Shear modulus screening of crystals of space group Amm2 that contain nitrogen against a target value

Which of 12 crystals of space group Amm2 that contain nitrogen has a shear modulus of 43.8 GPa, within 4.0 GPa? To answer this, candidates are calculated one after another using MACE-MPA-0 in MACE.

The volume per atom of each candidate is known from earlier calculations and is listed below.

```
candidate   volume per atom (Å³)
TaCr2CN2                     9.2
Zr3HfTi2N6                  11.4
TaW2CN2                     10.3
Nb3CN2                      11.8
Ti3MoCN3                     9.8
Ta2NbCN2                    11.6
ScGaB2N4                     9.1
TaV2CN2                      9.7
Al2GaBP3N                   15.8
Hf3VCN3                     11.2
Al4P3N                      17.8
Hf3TiN2                     14.8
```

Previous results show a tendency, within crystals of space group Amm2 that contain nitrogen, for a larger volume per atom to go with a lower shear modulus. This informs the order in which candidates are examined.

First to be calculated is TaW2CN2, with a shear modulus of 162.9 GPa. Since the result is above the target, Al4P3N is chosen next for its larger volume per atom of 17.8 Å³. Its result is 44.3 GPa. This crystal is therefore the one being looked for.